# Progress on adjusting pressure to bring the lattice parameter a of NbW3S8 (P-6m2) to a target value

For NbW3S8 (P-6m2), the task is to tune the pressure until the lattice parameter a is 3.184 Å, within 0.001 Å. Each setting is calculated with PBE+D3(BJ) in VASP. The available settings are 0, 0.5, 1 and 1.5 GPa, and any answer must come from this list.

A first run at 0 GPa yields 3.188 Å.

Our current value was too high. Physics helps here: pressure usually shortens the lattice parameters. That fixes the side of the next setting, 1 GPa, and the run there gave 3.179 Å.

Drawing a straight line through the last two results puts the target at roughly 0.44 GPa. The next run was therefore at 0.5 GPa, the nearest available setting, and gives 3.183 Å.

That result falls inside the tolerance, and the search ends after three runs.